Which of 10 crystals that contain magnesium has a Debye temperature of 227.96 K, within 20.00 K? To answer this, the Debye temperature is computed with r2SCAN, using the unnamed code, for one candidate at a time.

Before the search, the mean atomic mass of all candidates is known. The values are given below.

| candidate | structure | mean atomic mass (u) |
|---|---|---|
| LaMg2 | cubic Laves | 62.5 |
| MgNb2O6 | C2/m | 34.0 |
| Mg2SnS3 | Immm | 43.9 |
| Mg2ZnO3 | P2_1/m | 27.0 |
| Mg3HgO4 | P2/m | 42.2 |
| MgCdTe2 | P-4m2 | 98.0 |
| MgCdS2 | P-4m2 | 50.2 |
| NaMgBi | P4/nmm | 85.4 |
| MgZnGe4O10 | Amm2 | 33.8 |
| Mg2GaAgSe4 | I-42m | 67.8 |

Among crystals that contain magnesium, a higher mean atomic mass has mostly gone with a lower Debye temperature in earlier results, and the search makes use of this.

The first candidate is LaMg2, whose Debye temperature comes out as 263.03 K. This is too high, so the next candidate should have a higher mean atomic mass: NaMgBi, with 85.4 u. It gives 192.41 K. A linear estimate from the last two results suggests a mean atomic mass of roughly 73.9 u. The closest remaining candidate is Mg2GaAgSe4 (67.8 u), which yields 227.96 K. That result is within the tolerance, so this is the crystal that was sought.